I look among 10 crystals that contain antimony for one with a volume per atom of 20.29 Å³ within 0.80 Å³, calculating each candidate in turn with PW91 in SIESTA.

Below, the candidates are listed with their known mean atomic mass.

| candidate | structure | mean atomic mass (u) |
|---|---|---|
| AlIn2Sb2P | P3m1 | 88.5 |
| CuPd2Sb | P-6m2 | 99.5 |
| B2SbN | R3m | 39.3 |
| CuSbF4 | Cmmm | 43.5 |
| In5Sb4N | R3m | 107.5 |
| In7Sb4P3 | R3m | 98.8 |
| Ga8SbP5N2 | R3m | 53.9 |
| Ba2Au3Sb3O8 | R32 | 84.9 |
| In5Sb4P | R3m | 109.2 |
| In5Sb4As | R3m | 113.6 |

In earlier results for crystals that contain antimony, the volume per atom mostly rises with the mean atomic mass, so a higher mean atomic mass points to a larger volume per atom. I picked candidates on that basis.

CuSbF4 comes first, and its volume per atom is 15.15 Å³. The result is too low. I move to a higher mean atomic mass and try Ga8SbP5N2 (53.9 u), which gives 19.92 Å³. This is the crystal I was looking for.